**A target mean nearest-neighbour distance among crystals of space group P4/mmm that contain ruthenium**

Which of 12 crystals of space group P4/mmm that contain ruthenium has a mean nearest-neighbour distance of 2.58 Å, within 0.02 Å? Candidates are calculated one at a time with PBE in Quantum ESPRESSO. Known mean atomic mass for all candidates:

```
candidate   mean atomic mass (u)
CaRuSO2                     41.0
CoRu                        80.0
Co2PdRuSi8                  45.8
Sr2TiRuO6                   42.0
IrRu                       146.6
FeRuSi4                     44.9
PdRuSi4                     53.3
RhRu                       102.0
BaSrRu2O6                   52.3
CoRuSi4                     45.4
Co2NiRuSi8                  41.9
Al2RhRu                     64.5
```

Guiding the choice: in earlier results for crystals of space group P4/mmm that contain ruthenium, those with a higher mean atomic mass mostly had a larger mean nearest-neighbour distance. For Co2NiRuSi8, the first candidate, the calculated mean nearest-neighbour distance is 2.33 Å. The result lies below the target, so the search moves to a higher mean atomic mass. Al2RhRu, at 64.5 u, gives 2.58 Å. Close enough to 2.58 Å. This crystal is the one, found after two runs.